Selecting among crystals of space group P-3m1 by c-axis phonon-limited resistivity at 300 K

We search 11 crystals of space group P-3m1 for a c-axis phonon-limited resistivity at 300 K of 85.5 μΩ cm, allowing 3.0 μΩ cm. One candidate at a time is calculated with r2SCAN in the unnamed code.

Earlier calculations give the Drude plasma energy of each candidate:

| candidate | Drude plasma energy (eV) |
|---|---|
| TaW2 | 7.11 |
| Zr3C2 | 3.43 |
| Y3Mg2Sn | 2.47 |
| In3Ni2 | 5.16 |
| Al3NiCu2 | 6.66 |
| YAl2Si2 | 4.73 |
| Al3Pt2 | 5.54 |
| Ir3Si2 | 6.54 |
| In3Rh2 | 5.58 |
| Ti3C2N | 5.09 |
| VWC2 | 5.02 |

Earlier results for crystals of space group P-3m1 show that those with a higher Drude plasma energy mostly have a lower c-axis phonon-limited resistivity at 300 K. This guides the choice of the next candidate.

We start with In3Rh2 and obtain 18.8 μΩ cm.

Too low, so we move to a lower Drude plasma energy. For Zr3C2, with 3.43 eV, the result is 85.0 μΩ cm.

The match is within the tolerance, so the search over crystals is complete.